# Tuning the lattice parameter c of Si2Bi2O (I4/mmm) by pressure

Find the pressure at which Si2Bi2O (I4/mmm) has a lattice parameter c of 10.676 Å, within 0.020 Å. The runs use PBE in VASP 6.6.1. The search is restricted to 0, 1, 2 and 3 GPa, since no other settings can be run.

A first run at 3 GPa yields 10.310 Å. So far the result is too low, and pressure usually shortens the lattice parameters. This points to 2 GPa, which gives 10.423 Å.

A straight line through the last two runs reaches the target at about −0.2 GPa. The nearest available setting is 0 GPa, which gives 10.672 Å. The result meets the target 10.676 Å within the tolerance, so no further run is needed.